For MgTe (wurtzite), we seek the share of Te replaced by Se at which the mean nearest-neighbour distance comes to 2.665 Å within 0.020 Å, using PBEsol calculations in VASP. Calculations are available only at 0, 16.7, 66.7, 83.3 and 100 %, so the answer must be chosen from these settings.

At 16.7 %, the starting point, the result is 2.699 Å.

This is too high, and one run does not show which way to go, so a second run follows at 0 %. It gives 2.788 Å.

That step moved away from the target. The search therefore turns to the other side, at 66.7 %, and obtains 2.608 Å.

Between the neighbouring settings 16.7 % and 66.7 % the result crosses 2.665 Å, but no available setting lands within the tolerance. The closest is 16.7 %, at 2.699 Å. A linear estimate puts the crossing at about 35 %.